### Finding the pressure that gives B8AsPN6 (Pmm2) the wanted lattice parameter b

The target is a lattice parameter b of 12.092 Å for B8AsPN6 (Pmm2), within 0.060 Å, and the setting to be found is the pressure. All runs use PBE+D3(BJ) in VASP. Runs are possible at 0, 1.5, 3 and 4.5 GPa and at no other setting.

At 0 GPa, the first calculation gives 13.200 Å. The value so far is too high. Since pressure usually shortens the lattice parameters, the next run moves to 1.5 GPa, which gives 12.697 Å. The straight line through the last two points crosses the target at about 3.3 GPa. Running at 3 GPa, the closest available setting, gives 12.341 Å. From the last two runs, a linear estimate places the target near 4.0 GPa. The run at 4.5 GPa, the nearest available setting, gives 12.070 Å. That is within the accepted range of the target, so the search finishes here.